We want to know the biaxial strain in the (100) plane at which BaCaMg4P4 (P2/m) has a band gap of 1.86 eV, to within 0.01 eV. The runs below were done with HSE06@PBE in GPAW. Before these calculations, all structures had been relaxed with r2SCAN. Keep in mind that runs exist for 0, +1, +2 and +3 % only.

The first run, at 0 %, gives 1.97 eV. The first run was made at an extreme setting, and the result was above the target. Only one side of the range is left to try. With +2 % the value is 1.91 eV. From a linear estimate based on the last two runs, the target should lie at about +3.7 %. Running at +3 %, the closest available setting, gives 1.86 eV. The result lies within the tolerance, and no further runs are needed.